**Finding the pressure that gives Ba2Bi2O5 (P2_1/c) a chosen lattice parameter a**

In this example, the question is at which pressure the lattice parameter a of Ba2Bi2O5 (P2_1/c) reaches 7.243 Å, within 0.010 Å. To answer it, we run calculations with r2SCAN in VASP 6.6.1. For this question, the allowed settings are 0, 1.5, 3 and 4.5 GPa. A run at any other setting is not possible.

The first calculation, at 1.5 GPa, gives 7.324 Å. So far the value is too high. Since pressure usually shortens the lattice parameters, the next setting should lie on the side this points to, so we try 3 GPa. It gives 7.248 Å. At 3 GPa the result of 7.248 Å meets the target, and the search ends after two runs.